**Picking from crystals that contain sulfur a crystal with the right mean nearest-neighbour distance**

To find a crystal with a mean nearest-neighbour distance of 2.5342 Å (within 0.0080 Å) among 11 crystals that contain sulfur, I ran PBEsol calculations in Quantum ESPRESSO, one candidate after another.

The mean atomic mass of every candidate is already known and is listed below.

| candidate | structure | mean atomic mass (u) |
|---|---|---|
| MgZn3S4 | Pm-3m | 44 |
| V2TlS2 | I4/mmm | 74 |
| Mn2PdSe2S | P3m1 | 68 |
| Hg4SeS3 | P-43m | 122 |
| HfTiS4 | P-4m2 | 59 |
| Sc2CuSO3 | P-6m2 | 33 |
| Pb6SeS5 | C2/m | 124 |
| AgAuS | Cmcm | 112 |
| MgHgS2 | R3m | 72 |
| HfTi2VS8 | P2/m | 48 |
| Li2TiNiS4 | P2/m | 31 |

Past results for crystals that contain sulfur show the mean atomic mass and mean nearest-neighbour distance rising together for the most part, with a higher mean atomic mass generally meaning a larger mean nearest-neighbour distance. That shaped the order of the search. The first candidate was Mn2PdSe2S, with a mean nearest-neighbour distance of 2.5027 Å. Being below the target, this pointed towards a higher mean atomic mass, so I took V2TlS2 next, with a mean atomic mass of 74 u, and got 2.5380 Å. This crystal fits the target, so no further candidates needed checking.